Locating the share of Sr replaced by Ba that yields a desired lattice parameter a for SrSi2 (P4_132)

Using UPET 0.3.1 with PET-OMAD-S, we search for the share of Sr replaced by Ba that brings the lattice parameter a of SrSi2 (P4_132) to 6.5384 Å within 0.0020 Å. Only the settings 0, 6.25, 12.5 and 25 % are admissible for the calculations.

A first calculation at 12.5 % returns 6.5142 Å. Too low, but a single point leaves the direction open, so a second run follows at 0 %. It yields 6.4897 Å. A straight line through the last two runs reaches the target at about 24.8 %. The nearest available setting, 25 %, gives 6.5380 Å. No further adjustment is required, as this result meets the tolerance.